# A wanted minimum direct gap for CsCdI2Br (Pmmm) by adjusting the strain along [010] under uniaxial stress

The question is which strain along [010] under uniaxial stress gives CsCdI2Br (Pmmm) a minimum direct gap of 1.47 eV, with a tolerance of 0.01 eV. PBE calculations in Elk settle it. Before these calculations, all structures had been relaxed with PBEsol. The available settings are -1.2, 0, +1.2 and +2.4 %. No other setting can be run.

A first run at +2.4 % yields 1.40 eV. The search began at the limit of the available settings, and the result there was too low. With only one direction left open, the next run took +1.2 % and returned 1.42 eV.

By a straight line through the last two runs, the target lies at about -1.8 %. Taking the nearest setting, -1.2 %, the result is 1.48 eV. This is within the tolerance. The search is complete after three runs.